The question for AlHO2 (Pa-3) is at which strain along [001] under uniaxial stress its band gap reaches 5.35 eV, within 0.01 eV. We are answering it with PBEsol calculations in the unnamed plane-wave code. For now, the set of settings we can run is limited to 0, +0.8, +1.6 and +2.4 %.

Starting from 0 %, we get 5.42 eV.

A value that is too high from the very end of the range narrows things down to one side. Our next run therefore used +0.8 %, and it returned 5.35 eV.

That result falls inside the tolerance, which completes the search.